# Determination of the biaxial strain in the (11-20) plane required for a target volume per atom in Hf2TiMoN4 (R3m)

The biaxial strain in the (11-20) plane at which the volume per atom of Hf2TiMoN4 (R3m) reaches 10.67 Å³, within 0.01 Å³, was determined from PET-OMAD-S calculations performed with UPET 0.3.1. Only the settings 0, +0.75, +1.5 and +2.25 % could be sampled in the calculations.

A first run at 0 % gave 10.49 Å³. The value obtained so far was too low. Since stretching a crystal usually gives it more volume, the search moved to +0.75 %, which gave 10.58 Å³. Linear estimation from the last two runs gives approximately +1.50 %. The calculation was therefore performed at +1.5 %, the nearest setting available, and gave 10.67 Å³. This is within the tolerance, and the search was therefore ended.